Among 12 crystals of space group P31m that contain antimony, which one has a formation energy of -0.1342 eV/atom, within 0.0070 eV/atom? Calculations with MACE-MPA-0 in MACE check one candidate at a time. Earlier calculations provide the volume per atom. The table shows it for each candidate.

| candidate | volume per atom (Å³) |
|---|---|
| Al2Ga3InSb3N3 | 20.15 |
| Al5InSb6 | 30.85 |
| Al6Sb3AsP2 | 25.38 |
| YSc3Ga3In2Sb9 | 26.48 |
| Al3B3SbP2N3 | 12.75 |
| AlGa2In3Sb6 | 32.91 |
| Al6Sb3As2P | 25.86 |
| In6SbAs5 | 30.69 |
| AlGa3In2Sb6 | 31.78 |
| TiOsSb | 18.24 |
| Al2GaIn3Sb6 | 32.93 |
| Mg3Si2GeSb6 | 32.25 |

We choose by volume per atom. For crystals of space group P31m that contain antimony, a larger volume per atom has mostly gone with a higher formation energy.

We begin with Al6Sb3AsP2 and get -0.3144 eV/atom. The result is below the target. We pick a crystal with a larger volume per atom. This is Al2GaIn3Sb6, at 32.93 Å³. It gives -0.1324 eV/atom. So this is the crystal we wanted. It meets -0.1342 eV/atom.